# A search for a set refractive index across crystals of four elements

We calculate the refractive index of 8 crystals of four elements one by one with LDA in VASP until one lands within 0.03 of 3.07. The structures are relaxed with PBEsol first and then used as they are. The table below lists the band gap of each candidate from earlier calculations.

```
candidate	structure	band gap (eV)
CsKPdF6	F-43m	2.2
AlIn2B3N6	P31m	2.0
MgSc2HfO6	R3	4.5
Lu2MgHfO6	R3	4.5
ScGaIn2O6	R3	2.4
Li2TaNbO6	Amm2	3.3
ScGaInN3	P3m1	1.5
ZrTiPb2O6	Pmm2	2.2
```

Earlier results show a trend within crystals of four elements. A larger band gap mostly comes with a lower refractive index, which points to the next candidate.

1. We start with CsKPdF6, which gives 1.54.
2. That is too low, so the next candidate has a smaller band gap: ScGaInN3, at 1.5 eV. It gives 3.07.

That result matches the target within the tolerance, and this crystal is the one the search looks for.